Which of 12 films that contain bismuth has a minimum direct gap of 1.162 eV, within 0.060 eV? To answer this, the minimum direct gap of one candidate after another is calculated with PBEsol in GPAW. Previous calculations supply the mean nearest-neighbour distance of all candidates, as shown in the table below.

\begin{tabular}{lrrr}
\hline
candidate & crystal structure & film & mean nearest-neighbour distance (Å) \\
\hline
BiVO4(001) & I4\_1/a & 11.6 Å & 1.818 \\
BiAsTeO2(101) & – & 8 Å, As at the surface & 2.191 \\
CaMg2Bi2(0001) & P-3m1 & 7.6 Å & 2.915 \\
AgBi2S3Br(010) & P2\_1/m & 10.0 Å & 2.575 \\
LaBiTeO2(101) & – & 8 Å, La at the surface & 2.454 \\
InBiS3(010) & P2\_1/m & 3.9 Å & 2.485 \\
TaBiO4(110) & I4\_1/amd & 5.3 Å & 1.911 \\
AlGaBi2(11-20) & P3m1 & 4.5 Å & 2.703 \\
K3Na2Bi5S10(11-20) & – & 10 Å, Na at the surface & 2.766 \\
TaBiTe4(100) & Pmn2\_1 & 5.8 Å & 2.737 \\
Bi2SeO2(100) & I4/mmm & 7.7 Å & 2.305 \\
InBi(110) & zinc blende & 4.7 Å & 2.872 \\
\hline
\end{tabular}

Earlier results for films that contain bismuth show that those with a larger mean nearest-neighbour distance mostly have a smaller minimum direct gap. This trend guides the choice of the next candidate.

1. For TaBiO4(110), the first candidate, the result is 3.134 eV.
2. As the result exceeds the target, we turn to a crystal with a larger mean nearest-neighbour distance, namely CaMg2Bi2(0001) (2.915 Å), which yields 0.738 eV.
3. A straight line through the last two results puts the target at a mean nearest-neighbour distance of about 2.737 Å. Of the candidates left, TaBiTe4(100) (2.737 Å) comes nearest, and it gave 0.488 eV.
4. The calculation for TaBiTe4(100) did not follow the rule of thumb, as its result lies further from the target. The mean nearest-neighbour distance is thus only a rough guide, and the search proceeds. To raise the value toward the target, we move to a smaller mean nearest-neighbour distance with InBiS3(010), whose mean nearest-neighbour distance is 2.485 Å. Its result is 2.213 eV.
5. A straight line through the last two results puts the target at a mean nearest-neighbour distance of about 2.639 Å. Of the crystals left, AgBi2S3Br(010) comes nearest (2.575 Å), and it gives 1.177 eV.

Its result matches the target of 1.162 eV within the tolerance, so the search stops after five runs with this crystal.